The aim here is to find the pressure at which NaInSe2 (R-3m) attains a lattice parameter a of 3.8765 Å, to within 0.0040 Å. The answer comes from calculations with LDA, run in SIESTA. Within this study, a crystal can be computed at 0, 1, 2 and 4 GPa only.

A first calculation at 0 GPa yields 3.9497 Å.

It is well established that pressure usually shortens the lattice parameters. As the current result was too high, the setting 2 GPa was the sensible next choice, and it returned 3.9086 Å.

On a linear estimate from the last two runs, the target lies near 3.6 GPa. The nearest setting on offer is 4 GPa, with a result of 3.8748 Å.

The result falls within the tolerance, which concludes the search.